# Worked solution: matching the lattice parameter c of Ta3Re7 (P3m1) by choice of pressure

Here I determine the pressure at which Ta3Re7 (P3m1) reaches a lattice parameter c of 22.7990 Å, within 0.0080 Å, by calculation with SevenNet-0 in SevenNet 0.13.0. Runs are only possible at 0, 2, 4 and 6 GPa.

At 2 GPa I obtain 22.7813 Å. So far the value is too low. From physics, pressure usually shortens the lattice parameters. I therefore continue with 0 GPa, and the result is 22.8207 Å. The target of 22.7990 Å lies between the results for 0 GPa and 2 GPa, which are neighbouring settings, but neither result is within the tolerance. The closest is 2 GPa, with 22.7813 Å. A straight line between the two results reaches the target at about 1.1 GPa.